Tuning the transverse strain of SrMg2N2 (P-3m1) by strain along [11-20] under uniaxial stress

At which strain along [11-20] under uniaxial stress does the transverse strain of SrMg2N2 (P-3m1) reach -0.327 %, within 0.040 %? Calculations with PBEsol in SIESTA 5.4.2 answer this. The data set covers -1.6, -0.8, +0.8 and +1.6 % and no other settings.

Run 1 is at +0.8 %. The result is -0.177 %.

The current value is too high. The next setting is +1.6 %, because a crystal that is stretched in one direction usually shrinks across it. The result is -0.344 %. The target is met within the tolerance. The search ends after two runs.